Among 11 crystals of space group Cm, one with a formation energy of −0.627 eV/atom, within 0.090 eV/atom, was sought. Each candidate was calculated in turn with PBEsol in VASP.

The table below lists the volume per atom of the candidates, taken from earlier calculations.

| candidate | volume per atom (Å³) |
|---|---|
| In4Br2N3Cl | 21.65 |
| Al3In5As4P4 | 24.68 |
| Si3Ge5Sn4 | 25.67 |
| Si8GePb3 | 24.38 |
| MgVAsO6 | 12.44 |
| Mg2GeSe2O2 | 19.97 |
| Cd6TeSe3S2 | 27.93 |
| NaLaZr2O6 | 13.90 |
| Ga2InAs3 | 24.46 |
| ScAlGaIn3N6 | 13.68 |
| Al5Ru3Mo3 | 14.50 |

Candidates were chosen using a trend seen in earlier results for crystals of space group Cm, where a larger volume per atom mostly came with a higher formation energy.

NaLaZr2O6 was taken as the first candidate. Its formation energy was −3.258 eV/atom.

The value fell short of the target, so the search moved to a larger volume per atom, taking Cd6TeSe3S2 (27.93 Å³). It gave −0.539 eV/atom.

The search ended here, since this crystal was the one being looked for.